Finding the pressure that gives SiGeSn2 (P-4m2) a target volume per atom

This page tracks a search for the pressure that brings the volume per atom of SiGeSn2 (P-4m2) to 27.319 Å³ within 0.100 Å³, with each run done in VASP at the PBE+D3 level. The settings open to us are 0, 1.5, 3, 4.5 and 6 GPa, and no runs are possible in between.

Starting from 0 GPa, the result is 28.716 Å³. Our current value is too high. Physics points the way here: pressure lowers the volume per atom. Following that, we moved to 1.5 GPa and obtained 27.956 Å³. A straight line through the last two runs reaches the target at about 2.8 GPa. The nearest available setting is 3 GPa, and it gives 27.264 Å³. The result is within the tolerance, which completes the search after three runs.